Out of 12 crystals of space group R3m we seek one whose mean nearest-neighbour distance is 2.0671 Å to within 0.0400 Å, computing the mean nearest-neighbour distance for one candidate at a time with PBE in VASP.

The table gives the known mean atomic mass of all candidates.

```
candidate,mean atomic mass (u)
Ga4InSb5,100.3
Cs4PbTeC,125.5
V3CrO6,30.1
Ga3B2SbAs4,65.2
MgRuSb2,92.2
InB6Sb7,73.7
MgHg3SeS3,100.2
TiFeO3,30.3
HgPbBiAs,172.9
Al3Ga2AsN4,35.1
MgZn3GeO6,35.4
ZnSnO2,54.0
```

For crystals of space group R3m, earlier results suggest that the mean atomic mass and the mean nearest-neighbour distance mostly rise together. Candidates with a higher mean atomic mass are therefore expected to have a larger mean nearest-neighbour distance.

1. Candidate 1 is HgPbBiAs, giving 2.7770 Å.
2. The result lies above the target, which points to a lower mean atomic mass. The next candidate is Ga4InSb5, with 100.3 u, and it gives 2.7051 Å.
3. Since the value is too high, the next crystal should have a lower mean atomic mass. The choice is MgZn3GeO6, at 35.4 u, and it yields 1.9829 Å.
4. Since the value is too low, the next crystal should have a higher mean atomic mass. The choice is ZnSnO2, at 54.0 u, and it yields 2.0929 Å.

This crystal is the one that was looked for, so the search ends here.